### Which of the crystals that contain hafnium comes closest to the wanted elastic constant C11

The goal is a crystal with an elastic constant C11 of 149.5 GPa, within 8.0 GPa, from among 8 crystals that contain hafnium. Each candidate is computed separately using MACE-MPA-0+D3(BJ) in MACE. The table lists the formation energy of each candidate, taken from earlier calculations.

```
candidate,structure,formation energy (eV/atom)
ZrHf4Ti3S16,P-3m1,-1.557
BaHfAs2O8,P-3m1,-2.392
Hf3Se5S,P31m,-1.438
BaHfSb2O8,P-3m1,-2.235
HfTiPb2O6,Fm-3m,-2.634
HfAl2PbO6,P4/mmm,-2.722
BaSrHf2O6,Fm-3m,-3.615
BaHfP2O8,P-3m1,-3.094
```

For crystals that contain hafnium, earlier results indicate that the elastic constant C11 is mostly lower where the formation energy is higher. This serves as a guide.

The first candidate is BaHfP2O8. Its elastic constant C11 comes out as 158.2 GPa. Since the value is too high, the search moves to a higher formation energy. HfAl2PbO6, with -2.722 eV/atom, gives 299.2 GPa. HfAl2PbO6 does not follow the expected trend, since its result lies further from the target. The formation energy is not the only influence. The search is continued. To bring the value down, a candidate with a higher formation energy is taken: ZrHf4Ti3S16, at -1.557 eV/atom. The result is 152.8 GPa. The target was 149.5 GPa. This crystal meets it within the tolerance, so the search stops here.